**Pressure and the mean nearest-neighbour distance of AgPtRu2 (P3m1)**

We seek the pressure for which the calculated mean nearest-neighbour distance of AgPtRu2 (P3m1) equals 2.622 Å within 0.001 Å. All runs use LDA in SIESTA. Only the settings 0, 4, 8 and 12 GPa can be computed.

The search starts at 12 GPa. The result there is 2.614 Å.

Result so far: too low. Physical basis for the next step: pressure usually brings the atoms closer together. Next setting: 8 GPa, giving 2.622 Å.

The result lies within the tolerance of the target value, and the search stops after two runs.